**Control of the volume per atom of SrC2 (I4/mmm) by way of the strain along [110] under uniaxial stress**

The task is to determine the strain along [110] under uniaxial stress that brings the volume per atom of SrC2 (I4/mmm) to 19.38 Å³ ± 0.04 Å³, by calculations with PBE in the unnamed code. Runs can be performed at -3, -1.5, 0, +1.5 and +3 % and at no other settings.

A first calculation at 0 % yields 19.28 Å³. So far the result is too low. It is known that stretching a crystal usually gives it more volume. The search therefore moves to +3 %, which gives 19.70 Å³. The target is bracketed by the runs at 0 % and +3 %. The run at +1.5 %, which lies between them, gives 19.49 Å³. No setting meets the tolerance. The target of 19.38 Å³ lies between the results for 0 % and +1.5 %, which are neighbouring settings, but neither result is close enough. The closer is 0 %, with 19.28 Å³. A straight line between the two results reaches the target at about +0.7 %.